## Finding the biaxial strain in the (0001) plane that gives C (P6_3/mmc) its wanted strain normal to the plane

This search asks at which biaxial strain in the (0001) plane C (P6_3/mmc) reaches a strain normal to the plane of 0.082 %, within 0.020 %. DFTB+ with SCC-DFTB supplies the values. Only the settings -2, -1, +1 and +2 % are available for a run, and the search stays within them.

Starting at +2 %, we find -0.129 %. The current result is too low. Since a crystal that is stretched in a plane usually gets thinner across it, the next run moves to +1 %, which gives -0.071 %.

From a straight line through the last two points, the target lies at about -1.6 %. The nearest setting, -2 %, gives 0.200 %. A linear estimate from the last two runs puts the target near -0.7 %. We run the nearest available setting, -1 %, and obtain 0.090 %. That is close enough to the target of 0.082 %, and the search ends here.